Calculations with PBEsol in VASP 6.6.1 are used to find the strain along [100] under uniaxial stress at which the uniaxial stress of Al2Ga3InN6 (Cm) comes to 2.58 GPa, to within 0.50 GPa. Calculations are available only at -2, -1, +1 and +2 %.

Starting at −1 %, the calculation gives −2.57 GPa. Because more stretching needs more tensile stress, a value that is too low points to +2 % as the next setting. This run gives 5.03 GPa. A straight line through the last two runs reaches the target at about +1.0 %. The nearest available setting lies at +1 %, where the result is 2.54 GPa. The value is thus close enough to the target of 2.58 GPa, and the search concludes.